The question is this. At which strain along [1-100] under uniaxial stress does the mean nearest-neighbour distance of Zr3Ta2CrC6 (P3m1) reach 2.200 Å, within 0.003 Å? Calculations with MACE-MPA-0 in MACE will answer it. Runs are possible at -3.6, -2.4, -1.2 and 0 %, and at no other setting.

The search starts at 0 %, which gives 2.239 Å.
So far the result is too high. It is known that stretching a crystal usually moves its atoms apart. The search therefore moves to −2.4 %. The value there is 2.208 Å.
The value approached the target without reaching it. We therefore go on to −3.6 %, which yields 2.194 Å.
Neither −3.6 % nor −2.4 % gives a result within the tolerance, although the target of 2.200 Å lies between them. No other setting lies in between. The closest result is 2.194 Å, from −3.6 %. A straight line between the two points meets the target near −3.1 %.